# Locating a crystal with a given maximum zone-centre phonon frequency without LO shift among crystals of space group P6_3/mmc that contain cadmium

Among 10 crystals of space group P6_3/mmc that contain cadmium, which one has a maximum zone-centre phonon frequency without LO shift of 390.1 cm⁻¹, to within 20.0 cm⁻¹? Each candidate is calculated in turn with PBEsol, using VASP. The following table gives the known mean atomic mass for each candidate.

\begin{tabular}{lr}
\hline
candidate & mean atomic mass (u) \\
\hline
RbCdBr3 & 88 \\
Na2CdSn & 69 \\
YInCd2O5 & 57 \\
ScInCd2O5 & 52 \\
CdCuSi & 68 \\
CdAuSn & 143 \\
CdWN2 & 81 \\
CsCdBr3 & 97 \\
Li2MgCd & 38 \\
AlInCd2O5 & 50 \\
\hline
\end{tabular}

In earlier results for crystals of space group P6_3/mmc that contain cadmium, crystals with a higher mean atomic mass have usually had a lower maximum zone-centre phonon frequency without LO shift. The search makes use of this trend. The first candidate is Na2CdSn, whose maximum zone-centre phonon frequency without LO shift comes out at 173.8 cm⁻¹. The value lies below the target, and the next choice is therefore Li2MgCd, with a lower mean atomic mass of 38 u. Its result is 381.1 cm⁻¹. That matches the target of 390.1 cm⁻¹ within the tolerance, and the search is complete after two runs.